It is to be determined at which biaxial strain in the (001) plane a volume per atom of 14.392 Å³ ± 0.030 Å³ is obtained for CaCrO4 (I4_1/amd). revPBE calculations are run in SIESTA 5.4.2 for this. Only the settings -1.5, -0.75, 0, +0.75 and +1.5 % can be used for the runs.

First, +0.75 % is tried. This gives 14.892 Å³.

It is known that stretching a crystal usually gives it more volume. With the current value too high, the search was therefore moved to −0.75 %, which gave 14.562 Å³.

Linear estimation from the last two runs points to about −1.52 %, so −1.5 % is used as the nearest setting. This yields 14.405 Å³.

The target of 14.392 Å³ is reached within the tolerance. No further settings were tried.